### Worked example: which of the crystals of space group I4/mcm has the wanted formation energy

Our target is a formation energy of -1.858 eV/atom, with a tolerance of 0.080 eV/atom. The candidates are 12 crystals of space group I4/mcm. We compute their formation energies one by one with PBE in VASP.

The table lists the mean nearest-neighbour distance of each candidate. These values come from earlier calculations.

```
candidate  mean nearest-neighbour distance (Å)
ScInO3                                    2.12
GaBiO3                                    2.09
AlAuTe2                                   2.80
LaLuO3                                    2.23
TiSb2                                     2.90
Ga2Pd                                     2.67
PtPb2                                     3.00
KAgF3                                     2.36
ZnIn2                                     2.94
CdPbTe2                                   3.05
CaOsSe3                                   2.65
GaAuTe2                                   2.86
```

For crystals of space group I4/mcm, earlier results link the mean nearest-neighbour distance to the formation energy. A larger mean nearest-neighbour distance mostly comes with a higher formation energy. The search follows this trend. The search begins with LaLuO3, which gives -3.467 eV/atom. We are below the target. We therefore move to a larger mean nearest-neighbour distance. The candidate AlAuTe2 has 2.80 Å and gives 0.040 eV/atom. The result exceeds the target. The next candidate should have a smaller mean nearest-neighbour distance. We take KAgF3, whose mean nearest-neighbour distance is 2.36 Å, and obtain -1.867 eV/atom. That is close enough to -1.858 eV/atom. This crystal is our answer.